The question was which of 13 films that contain nitrogen had a minimum direct gap of 0.6 eV, within 0.1 eV. It was answered by PBEsol calculations in VASP 6.6.1, one candidate after another.

For each candidate, the mean nearest-neighbour distance from earlier calculations is given here.

| candidate | crystal structure | film | mean nearest-neighbour distance (Å) |
|---|---|---|---|
| Al3InN4(010) | Cm | 6.4 Å | 1.8624 |
| Sr4MgZnN4(100) | Cmmm | 8.1 Å | 2.1534 |
| TaNO(001) | P2_1/c | 5.1 Å | 1.9384 |
| Al2AsN(010) | Cm | 7.1 Å | 1.9902 |
| Ti2N2O(110) | Cmc2_1 | 5.1 Å | 1.8033 |
| Si2Ge2SbN3O2(100) | – | 10 Å, Sb at the surface | 1.8115 |
| InN(10-10) | wurtzite | 6.1 Å | 2.0691 |
| Sr2ZrHfN4(010) | C2/m | 8.3 Å | 2.2374 |
| AlGaInN3(010) | Cm | 14.7 Å | 1.9221 |
| ScAlN2(010) | Pmmn | 6.5 Å | 2.0760 |
| InBSbN(11-20) | P3m1 | 7.2 Å | 1.8190 |
| YScAl2N4(11-20) | R-3m | 7.8 Å | 2.0257 |
| Al2PN(11-20) | R3m | 8.7 Å | 1.9839 |

For films that contain nitrogen, earlier results indicated that the minimum direct gap is mostly smaller where the mean nearest-neighbour distance is larger. This was used to pick candidates. The first candidate was Al2PN(11-20), with a minimum direct gap of 0.9 eV. The value exceeded the target, so the search moved to a larger mean nearest-neighbour distance, taking InN(10-10) (2.0691 Å). It gave 0.6 eV. This crystal met the target of 0.6 eV and was therefore the one sought.